# Finding the biaxial strain in the (010) plane that gives GaH3NF3 (Aem2) the wanted mean nearest-neighbour distance

The question here is at which biaxial strain in the (010) plane the mean nearest-neighbour distance of GaH3NF3 (Aem2) reaches 1.477 Å, within 0.001 Å. We answer it with WC calculations in SIESTA. The available settings are 0, +0.75, +1.5 and +2.25 %, and no others can be run.

The first run, at 0 %, gives 1.474 Å. Given that stretching a crystal usually moves its atoms apart, and with the last value too low, the search moves on to +0.75 %. That run gives 1.478 Å. That meets the target: at +0.75 % we get 1.478 Å, close enough to 1.477 Å. It took two runs in total.